## Finding the pressure that gives CdHg4Te3Se2 (C2/m) the wanted density

For CdHg4Te3Se2 (C2/m), the density is to be brought to 9.509 g/cm³, within 0.040 g/cm³, by varying the pressure. Calculations with r2SCAN in VASP supply the values. Calculations are available only at 0, 1.5, 3 and 6 GPa.

A first calculation at 0 GPa yields 9.028 g/cm³.

So far the result is too low. It is known that pressure raises the density. The search therefore moves to 3 GPa, which gives 9.524 g/cm³.

The search ends here, after two runs. The result is within the tolerance.

By interpolation between the runs, the value of exactly 9.509 g/cm³ falls at about 2.91 GPa.